Finding the pressure that gives NaAlSi (P4/nmm) its wanted lattice parameter c

At which pressure does the lattice parameter c of NaAlSi (P4/nmm) reach 7.015 Å, within 0.020 Å? Calculations with PBEsol in VASP answer this. The available runs use 0, 2, 4 and 6 GPa, and nothing lies in between.

At 2 GPa, the first calculation yields 7.154 Å. So far the value is too high. We know that pressure usually shortens the lattice parameters. This points to 4 GPa as the next setting, and it yields 7.047 Å. The last step goes the right way but not far enough, so we move on to 6 GPa. It gives 6.957 Å. The target of 7.015 Å lies between the results for 4 GPa and 6 GPa, two neighbouring settings, but neither result falls within the tolerance. The closest is 4 GPa, with 7.047 Å. A straight line between the two results reaches the target at about 4.7 GPa.